The pressure at which the volume per atom of ZrTiGe2 (Pmmn) equals 16.8 Å³, to within 0.1 Å³, is found by calculations in GPAW with PBEsol. Runs can be carried out at 0, 3, 6 and 9 GPa and at no other setting.

Starting at 0 GPa gives 17.2 Å³. The value so far is too high. Since pressure lowers the volume per atom, the next run uses 6 GPa. It gives 16.4 Å³. The linear estimate from the last two runs is about 3.0 GPa. The next run is at the nearest setting, 3 GPa, and gives 16.8 Å³. The deviation from the target 16.8 Å³ is within the tolerance. The search ends here.